Question: at which strain along the line at right angles to a shortest lattice vector under uniaxial stress does the film height of ZrSe2 (single layer) reach 3.087 Å, within 0.005 Å? We answer this with PET-MAD-S 1.6+D3(BJ) calculations in UPET 0.3.1. Runs can be done at 0, +1.5, +3 and +6 % and nowhere else. Any answer has to come from one of these settings.

The search begins at 0 %, with a result of 3.132 Å. The opening run used one end of the settings. Its value is above what we want. Only the settings on one side can help now. With +3 %, the result is 3.088 Å. This matches 3.087 Å within the tolerance. No further runs are needed.